We ask which of 13 crystals of space group I-42m has an effective electron mass of 0.849 mₑ, within 0.030 mₑ. The effective electron mass is calculated with PBE in GPAW, one candidate at a time.

For each candidate, the table below lists the band gap obtained in earlier calculations.

| candidate | band gap (eV) |
|---|---|
| KScTi2O6 | 1.991 |
| KTaAg2S4 | 1.230 |
| MgGa2Se4 | 1.111 |
| ZrHf2SnO8 | 3.668 |
| Cu2HgI4 | 0.606 |
| NaScSn2O6 | 1.592 |
| Al2GaInSb4 | 0.429 |
| Na2InAgH4O4 | 0.630 |
| Zr2GeSnO8 | 2.292 |
| NaLaSn2O6 | 1.747 |
| Ca2GaCuSe4 | 0.792 |
| Al4SbAs3 | 1.117 |
| GaCd2CuS4 | 0.489 |

The choice of candidates is guided by earlier results for crystals of space group I-42m, in which a larger band gap usually came with a larger effective electron mass.

We begin with Cu2HgI4, for which the calculation gives 0.190 mₑ.

This is too low, so a crystal with a larger band gap is chosen next: Zr2GeSnO8, with a band gap of 2.292 eV. It gives 0.419 mₑ.

Being below the target, this result leads us to ZrHf2SnO8, which has a larger band gap of 3.668 eV. The calculation returns 0.835 mₑ.

The search thus ends with this crystal, which matches the target of 0.849 mₑ within the tolerance. In total it took three runs.